The target was a Debye temperature of 317 K, within 10 K. The candidates were 16 crystals that contain nickel. I calculated one at a time, with SevenNet-l3i5 in SevenNet.

These are the mean nearest-neighbour distances from earlier calculations, one per candidate.

| candidate | structure | mean nearest-neighbour distance (Å) |
|---|---|---|
| Y4NiPt3Sb4 | P-43m | 2.807 |
| Ni2Pd | P-3m1 | 2.516 |
| Ni3IrSi3Ge | Pm | 2.335 |
| V6NiSi | Pm-3 | 2.393 |
| MnFeNi2 | P-6m2 | 2.443 |
| GaNiAgPd | Cm | 2.668 |
| Ni2AuSn | Ama2 | 2.628 |
| Cr6FeNi | Pm-3 | 2.287 |
| FeNiW6 | Pm-3 | 2.539 |
| NiF2 | P4_2/mnm | 2.025 |
| Ba2CoNiTe4 | P4mm | 2.794 |
| MnNiP2 | P-3m1 | 2.318 |
| MnFeNiPd | Pmmm | 2.600 |
| Co2Ni5Pt | P4/mmm | 2.499 |
| Fe2CoNi3B6 | Amm2 | 1.948 |
| Al6NiRh3IrRu | Fmmm | 2.576 |

I chose by mean nearest-neighbour distance. In earlier results for crystals that contain nickel, crystals with a larger mean nearest-neighbour distance mostly have a lower Debye temperature.

I started with Fe2CoNi3B6, which gave 567 K. Too high. Next was Co2Ni5Pt, with a larger mean nearest-neighbour distance of 2.499 Å. The result was 438 K. The value was too high, so the next candidate needed a larger mean nearest-neighbour distance. Ba2CoNiTe4 has 2.794 Å. Its result was 153 K. A straight line through the last two results puts the target at a mean nearest-neighbour distance of about 2.624 Å. Of those left, Ni2AuSn comes nearest, at 2.628 Å. It gave 190 K. Too low. Next was Ni2Pd, with a smaller mean nearest-neighbour distance of 2.516 Å. The result was 367 K. Drawing a straight line through the last two points gives a mean nearest-neighbour distance of roughly 2.548 Å. FeNiW6, at 2.539 Å, is the nearest one left. It gave 309 K. This one fits, so I stopped here.